Finding a target bulk modulus among crystals that contain boron

Among 13 crystals that contain boron, one with a bulk modulus of 176.2 GPa, within 9.0 GPa, is sought. Calculations use PBE in GPAW, for one candidate at a time. Earlier calculations give the formation energy of each candidate. The table lists these values.

```
candidate    structure  formation energy (eV/atom)
CaPbB4C4          I422                     −0.0024
In2BP3           I-4m2                      0.0367
Zr2TaB6           R-3m                     −0.9202
AlBAs2            P3m1                      0.0022
BP         zinc blende                     −0.4267
AlBSbAs           P3m1                      0.0406
ZrAlB4            Pmmm                     −0.4558
InBSbAs           P3m1                      0.2260
TaNbB2          P4/mmm                     −0.6429
Nb2MoB6           R-3m                     −0.5914
VB2             P6/mmm                     −0.7294
TaB2            P6/mmm                     −0.6529
FeCoB2            Amm2                     −0.3527
```

Earlier work on crystals that contain boron shows a trend. A higher formation energy mostly comes with a lower bulk modulus. The next candidate is chosen with this in mind.

First comes FeCoB2. Its result is 300.7 GPa. The result is too high. We turn to a higher formation energy and choose AlBSbAs (0.0406 eV/atom). It yields 76.9 GPa. A straight line through the last two results puts the target at a formation energy of about −0.1339 eV/atom. Of the crystals left, CaPbB4C4 comes nearest, with −0.0024 eV/atom. It gives 128.4 GPa. The search ended without a match. The results so far and the search rule place the wanted crystal at a formation energy between −0.3527 eV/atom and −0.0024 eV/atom. No untried candidate falls in that range. The closest result was that of CaPbB4C4, at 128.4 GPa.